Screening crystals of space group P4mm for a target net spin moment per atom

Using r2SCAN in VASP 6.6.1, candidates from 12 crystals of space group P4mm are calculated one after another to find a net spin moment per atom of 0.711 μB, within 0.040 μB. Structures used here come from an earlier relaxation with PBE. Earlier calculations give the density of states near the Fermi level of each candidate, as listed below.

<table>
<tr><th>candidate</th><th>DOS within 0.2 eV of the Fermi level (states/eV per atom)</th></tr>
<tr><td>TiCoNiAg</td><td>0.42</td></tr>
<tr><td>Co2SeI2O</td><td>0.89</td></tr>
<tr><td>Cd3CoAgPt3</td><td>0.39</td></tr>
<tr><td>SmB5P</td><td>0.72</td></tr>
<tr><td>Mn2PdPt</td><td>0.83</td></tr>
<tr><td>Ba2CoNiTe4</td><td>0.50</td></tr>
<tr><td>FeCo2Ni4Pt</td><td>0.81</td></tr>
<tr><td>TiCoCuPt</td><td>0.33</td></tr>
<tr><td>Cd2Fe3Ni3C2</td><td>0.72</td></tr>
<tr><td>Co3Au5</td><td>0.53</td></tr>
<tr><td>MnNi3Pt3Ru</td><td>0.63</td></tr>
<tr><td>TiCoNiCu</td><td>0.35</td></tr>
</table>

In earlier results for crystals of space group P4mm, the net spin moment per atom is mostly larger where the density of states near the Fermi level is higher. This is used to choose the next candidate. For MnNi3Pt3Ru, the first candidate, the net spin moment per atom comes out as 1.201 μB. With the result too high, TiCoNiAg is chosen for its lower density of states near the Fermi level of 0.42 states/eV per atom. It yields 0.111 μB. Linear estimation from the last two results suggests a density of states near the Fermi level of about 0.54 states/eV per atom. With 0.53 states/eV per atom, Co3Au5 is the nearest candidate left. It yields 0.736 μB. With this result, the crystal sought has been found.